# Finding a wanted density within crystals of four elements

The aim was to find which of 10 crystals of four elements had a density of 11.23 g/cm³, within 0.20 g/cm³. The density was calculated for one candidate at a time with PBEsol in VASP 6.6.1. The candidates and their known mean atomic masses are listed below.

```
candidate,structure,mean atomic mass (u)
ZrHfCr2W2,Imm2,124
CdCu2HgS4,P3m1,71
Ti2WSi5Ge,C2,55
Sc2TiBiO6,R3,44
TiTa4NbC6,P3m1,78
LaLuY2O6,Cm,59
YAlGa2N4,I-4m2,39
BaLuIO2,Cmcm,94
MnCo5NiPt,Immm,75
Fe2Co3Ni3Pd,P31m,63
```

Earlier data on crystals of four elements linked a higher mean atomic mass with a higher density in most cases. This relation, limited to crystals of four elements, directed the search. For Fe2Co3Ni3Pd, the first candidate, the result was 9.47 g/cm³. Too low. A higher mean atomic mass was sought, and TiTa4NbC6, at 78 u, gave 11.99 g/cm³. Since the value exceeded the target, CdCu2HgS4 was chosen for its lower mean atomic mass of 71 u. Its result was 5.74 g/cm³. A straight line through the two latest results set the target near a mean atomic mass of 77 u, so MnCo5NiPt, at 75 u, was calculated next. It gave 11.14 g/cm³. It matched 11.23 g/cm³ within the tolerance, which identified it as the crystal looked for. The search took four runs.